## The density of crystals that contain tungsten and a search for a set value

Which of 14 crystals that contain tungsten has a density of 13.13 g/cm³, within 0.40 g/cm³? We calculate the density for one candidate at a time, using MACE-MPA-0 in MACE. For each candidate, the mean atomic mass is known in advance. The values are listed here.

```
candidate  structure  mean atomic mass (u)
WO3           P4/nmm                    58
NbWCN           P3m1                    76
CoWGe         P3_112                   105
TaWC2           Pmm2                    97
W3Mo           Pm-3n                   162
Co5IrW2         Amm2                   107
VWN2            Imm2                    66
TaW2N3         P-62m                    98
W2MoN3          Immm                    84
Ir2RuWO8        Cmmm                    66
Au3Pt3W2        P4mm                   193
Na3WN3            Cc                    42
TiCo4W         F-43m                    78
MgCdW2O8          P2                    53
```

For crystals that contain tungsten, earlier results show that the mean atomic mass and the density mostly rise together. So a higher mean atomic mass points to a higher density. I chose candidates with this in mind.

1. For Ir2RuWO8, the first candidate, we get 9.75 g/cm³.
2. That value is too low. We move to a higher mean atomic mass and take TaW2N3, whose mean atomic mass is 98 u. The result is 16.15 g/cm³.
3. A linear estimate from the last two results gives a mean atomic mass of about 83 u. W2MoN3 is the closest of the remaining candidates, with 84 u. It gives 13.20 g/cm³.

This is within the tolerance of the target. So this is the crystal we were looking for.